Finding the share of Si replaced by C that gives Si (P4_32_12) a chosen volume per atom

Which share of Si replaced by C gives Si (P4_32_12) a volume per atom of 7.3 Å³, within 0.6 Å³? Calculations with PET-MAD-S 1.6, carried out in UPET, settle this. Calculations are available only at 0, 33.3, 58.3, 75 and 100 %.

The initial run is made at 33.3 % and gives 12.3 Å³.
This value is too high. One run does not show which way to move, so a second run is made at 58.3 %. It gives 9.3 Å³.
Fitting a straight line through the last two runs suggests about 75 %. At 75 %, the nearest available setting, the value is 7.7 Å³.
With this value the target is reached within the tolerance. The search is complete.